For AlMo4S8 (F-43m), the share of Mo replaced by W is sought at which the density equals 6.23 g/cm³ to within 0.10 g/cm³. The calculations employ PBEsol and were run in VASP 6.6.1. Only the settings 0, 25, 50, 75 and 100 % are open to calculation in the present work.

The initial run was made at 0 % and produced 4.91 g/cm³. The starting setting was the most extreme one available. Its value fell short of the target. Settings on the far side do not exist, so the search moved the other way. With 25 %, the value is 5.56 g/cm³. On a straight-line estimate through the last two results, the target lies at about 51 %. The next run was therefore made at 50 %, the nearest possible setting, and gave 6.20 g/cm³. This lies within the tolerance of the target, and the search is concluded after three runs.